This search asks which of 11 crystals of space group R3c reaches a minimum optical phonon frequency of 64 cm⁻¹, within 5 cm⁻¹. We use PBE in VASP and calculate one candidate at a time.

For each candidate, the bulk modulus is known from previous calculations. These values are collected here.

```json
[
  {"candidate": "ZnSiSe3", "bulk modulus (GPa)": 61.1},
  {"candidate": "MgPbO3", "bulk modulus (GPa)": 117.6},
  {"candidate": "TaAgS3", "bulk modulus (GPa)": 68.2},
  {"candidate": "RuBiO3", "bulk modulus (GPa)": 143.6},
  {"candidate": "NiBiO3", "bulk modulus (GPa)": 123.2},
  {"candidate": "AlInO3", "bulk modulus (GPa)": 167.5},
  {"candidate": "CrFeO3", "bulk modulus (GPa)": 199.2},
  {"candidate": "MgTiO3", "bulk modulus (GPa)": 155.6},
  {"candidate": "HfZnO3", "bulk modulus (GPa)": 164.3},
  {"candidate": "LiTaO3", "bulk modulus (GPa)": 122.7},
  {"candidate": "ScInO3", "bulk modulus (GPa)": 161.6}
]
```

For crystals of space group R3c, earlier results show that the bulk modulus and the minimum optical phonon frequency mostly rise together, so that a higher bulk modulus goes with a higher minimum optical phonon frequency. We used this trend to pick the next candidate.

First we calculate LiTaO3, which gives 136 cm⁻¹.

That is too high. The next candidate should have a lower bulk modulus, so we choose ZnSiSe3, with 61.1 GPa, and obtain 60 cm⁻¹.

This crystal is therefore the one we set out to find, with 64 cm⁻¹ as the target, and no further candidates needed checking.